Exercise: screening crystals of three elements for a chosen formation energy

The task is to find, among 10 crystals of three elements, a crystal whose formation energy is -3.300 eV/atom within 0.100 eV/atom. I run LDA in Quantum ESPRESSO for one candidate after another. Earlier calculations give the mean nearest-neighbour distance for each candidate, as listed here.

```
candidate,structure,mean nearest-neighbour distance (Å)
Ni2SiGe3,Pn-3m,2.4052
TaGaNi2,Heusler,2.5337
BaNbO3,cubic perovskite,2.1922
TiSiO4,Cmmm,1.8103
SnPb2S3,P-3m1,2.8832
Sr2CaF6,P-3m1,2.3651
PtRhSi,half-Heusler,2.4090
Al4AsP3,R3m,2.3609
GaInS2,P-6m2,2.4082
GaIn3Te4,I422,2.9569
```

For crystals of three elements, a larger mean nearest-neighbour distance has mostly gone with a higher formation energy in earlier results, and this guides my choice.

My first calculation is for GaInS2, which gives -0.641 eV/atom. Too high. The next candidate should have a smaller mean nearest-neighbour distance, so I pick TiSiO4 (1.8103 Å), which gives -3.236 eV/atom. So this crystal is the one I wanted, and I stop here.